This record addresses the following question: at which pressure does the density of HgSe (rock salt) reach 10.538 g/cm³, within 0.040 g/cm³? The answer is determined by calculations with PBEsol in GPAW 26.7.0. Results exist for the settings 0, 1.5, 3, 4.5 and 6 GPa only. Intermediate settings were not computed.

The first run, at 0 GPa, gives 10.128 g/cm³. As pressure raises the density, and the value obtained so far was too low, the search continued with 3 GPa. The result was 10.521 g/cm³. This is within the tolerance, and the search ends here.